Crystals that contain nickel: locating a crystal by its maximum zone-centre phonon frequency without LO shift

Question: which of 12 crystals that contain nickel has a maximum zone-centre phonon frequency without LO shift of 365 cm⁻¹, within 10 cm⁻¹? Maximum zone-centre phonon frequency without LO shift was calculated one candidate at a time with PBE in the unnamed plane-wave code.

Earlier calculations give the following mean nearest-neighbour distances for the candidates:

| candidate | structure | mean nearest-neighbour distance (Å) |
|---|---|---|
| Ni6MoSi6 | P6/mmm | 2.38 |
| NiPtSi | half-Heusler | 2.43 |
| NiPtSiGe | P2_1/m | 2.39 |
| NiIrSi2 | Pmc2_1 | 2.35 |
| Ni2Pt | I4/mmm | 2.53 |
| Fe5Ni4Pt | Pmmm | 2.49 |
| MnNi6O8 | Fm-3m | 2.01 |
| GdNi2Ge2 | I4/mmm | 2.53 |
| Al3NiPt | P3m1 | 2.49 |
| Ni2WSb | Heusler | 2.66 |
| VNi2Sb | Heusler | 2.63 |
| Ni3Cu3Sn2 | R-3m | 2.59 |

Previous results for crystals that contain nickel say that a larger mean nearest-neighbour distance mostly means a lower maximum zone-centre phonon frequency without LO shift, at least within this group. The search relies on that.

I started with Fe5Ni4Pt. Result: 271 cm⁻¹.

Below target, so the next candidate has a smaller mean nearest-neighbour distance: NiIrSi2 at 2.35 Å. It gives 420 cm⁻¹.

A linear estimate through the last two runs gives about 2.40 Å in mean nearest-neighbour distance. The closest candidate not yet run is NiPtSiGe, at 2.39 Å. It gives 358 cm⁻¹.

This crystal meets the target within the tolerance. Total: three runs.